We wish to know the strain along [100] under uniaxial stress at which the minimum direct gap of SrHfO3 (I4/mcm) comes to 4.095 eV, give or take 0.010 eV. Calculations with PBE, carried out in VASP 6.6.1, will settle the question. Runs are available at 0, +0.75, +1.5 and +2.25 % only, so the answer must be sought among these settings.

The opening run is made at 0 %, and it returns 4.125 eV. The opening run, at an extreme setting, gave too high a value. That leaves settings on a single side. Next is +1.5 %, with a result of 4.027 eV. A straight line through the last two runs reaches the target at about +0.46 %. The nearest available setting is +0.75 %, which gives 4.076 eV. The search therefore ends without a setting that satisfies the tolerance. Settings 0 % and +0.75 % are neighbours and their results bracket 4.095 eV, yet both miss it by too much. The best we can offer is +0.75 %, with 4.076 eV, and a linear estimate puts the target at about +0.46 %.